## Tuning the mean nearest-neighbour distance of CaCu2O2 (I4_1/amd) by varying the biaxial strain in the (001) plane

Search over biaxial strain in the (001) plane for CaCu2O2 (I4_1/amd), target mean nearest-neighbour distance 1.944 Å within 0.001 Å, using PBE in Quantum ESPRESSO. Runs are possible only at -2, -1, 0, +1 and +2 %.

The first setting, 0 %, gives 1.941 Å.
Too low, and the direction is not yet known, so a second run at -1 %: 1.944 Å.
That meets the target of 1.944 Å within tolerance after two runs. Search complete.